The goal is to find which of 13 crystals that contain tellurium has a volume per atom of 11.44 Å³, within 0.30 Å³. The volume per atom is calculated with PBE+D3(BJ) in CP2K, one candidate at a time. Each candidate has a known mean atomic mass. These values are given below.

```
candidate     structure  mean atomic mass (u)
Zn4Te2SeS            Pm                    78
Cd3Te2Se           P3m1                   112
SiTeO4             Cmmm                    37
Bi2Sb2Te3S3         R3m                   114
ZnCdTeSe          P-4m2                    96
GaInTe2             R3m                   110
ZnCu2GeTe4        I-42m                    97
Sb2TeSe2            R3m                   106
CdSnTeSe           Pmm2                   109
Bi2Sb2Te3Se3         Pm                   128
BiSb3Te6           R-3m                   134
Zn3Te2Se           P3m1                    88
Sb2Te3             C2/m                   125
```

Among crystals that contain tellurium, a higher mean atomic mass mostly goes with a larger volume per atom. This is known from earlier results. It helps us choose the next candidate.

I started with CdSnTeSe. The calculation gives 28.19 Å³. Since the value is too high, the search moves to a lower mean atomic mass. The next candidate is SiTeO4, with 37 u. It gives 11.30 Å³. The target of 11.44 Å³ is met within the tolerance. The search over crystals took two runs.